Calculations with PBE in CP2K 2026.2 are used to find at which strain along [010] under uniaxial stress the volume per atom of Si2GeO6 (C222) equals 15.027 Å³, within 0.008 Å³. Calculations are available only at 0, +1, +2 and +3 %.

The first run, at 0 %, gives 14.867 Å³. The value found up to this point is too low. Stretching a crystal usually gives it more volume, so the search moves to +2 %, where the result is 14.973 Å³.

On a straight line through the last two runs, the target falls at roughly +3.0 %. The next run is therefore at +3 %, which gives 15.022 Å³. The result is within the tolerance, and with that the search is complete after three runs.